For AlGaSbP (Pmm2), the band gap depends on the biaxial strain in the (010) plane. Using LDA in GPAW, we search for the biaxial strain in the (010) plane that gives 0.16 eV, within 0.02 eV. Consider only -2, -1, 0, +1 and +2 %, since runs at any other setting are not possible here.

A first calculation at 0 % gives 0.27 eV. The result exceeds the target. With only one run the direction is unknown, so we calculate at −2 % as well and obtain 0.35 eV. A straight line through the last two runs reaches the target at about +2.8 %. The nearest available setting is +2 %, which gives 0.00 eV. The results at 0 % and +2 % bracket the target. A run at +1 % follows and gives 0.17 eV. Since this agrees with the target 0.16 eV within the tolerance, the search stops here. Interpolated between the runs, the setting for exactly 0.16 eV is about +1.06 %.

The following table lists each run in turn, from first to last.

```
strain (%)  band gap (eV)
0                    0.27
−2                   0.35
2                    0.00
1                    0.17
```